Target: a minimum direct gap of 3.402 eV (within 0.010 eV) for BN (P6_3/mmc). The pressure is varied and each setting is calculated with rev-vdW-DF2 in VASP 6.6.1. The entries for this crystal cover 0, 1, 2 and 3 GPa and no other settings.

A first calculation at 2 GPa yields 3.309 eV. Too low so far. A second run at 3 GPa fixes the direction and gives 3.242 eV. The last two results, joined by a straight line, point to about 0.6 GPa. At 1 GPa, the nearest setting, the result is 3.405 eV. The result lies within the tolerance, and the search stops here.